At what biaxial strain in the (11-20) plane does Al2GaSb2As (P3m1) reach a strain normal to the plane of 0.998 %, to within 0.100 %? I run PBE calculations in VASP to answer that. Keep in mind that the setup allows -2, -1, +1 and +2 % and nothing else.

My first run is at +2 %. It gives -1.040 %.

So far the value comes out too low. I choose -1 % next because a crystal that is stretched in a plane usually gets thinner across it, and it gives 0.612 %.

A straight line through the last two results points to about -1.7 %. I run -2 %, the closest setting available, and it gives 1.284 %.

Although 0.998 % falls between the results for the neighbouring settings -2 % and -1 %, neither of them comes within the tolerance, so the search ends without a match. Of the two, -2 % comes closest with 1.284 %, and interpolating linearly between them puts the target near -1.6 %.